## The transverse speed of sound of crystals of space group R-3m: locating a target value

We have 8 crystals of space group R-3m. We look for one with a transverse speed of sound of 3.388 km/s, within 0.020 km/s. Each candidate is calculated separately with PBEsol, using VASP 6.6.1. The mean atomic mass is known in advance for each crystal. Here are the values.

```
candidate  mean atomic mass (u)
Y3GaN4                    49.06
Cs2Sn2O3                  78.75
Cs2Ge2O3                  65.58
Pb2TeS                   143.51
RhPb                     155.06
InBiTe2                  144.75
CdPbSe2                  119.39
Cs2Pb2O3                 104.03
```

What do earlier results tell us? For crystals of space group R-3m, the transverse speed of sound is mostly lower when the mean atomic mass is higher. We pick candidates with this in mind. Start with Pb2TeS. Its transverse speed of sound is 1.891 km/s. This is too low. So we pick a crystal with a lower mean atomic mass: Y3GaN4, with 49.06 u. It gives 3.392 km/s. This is the crystal sought. We found it after two runs.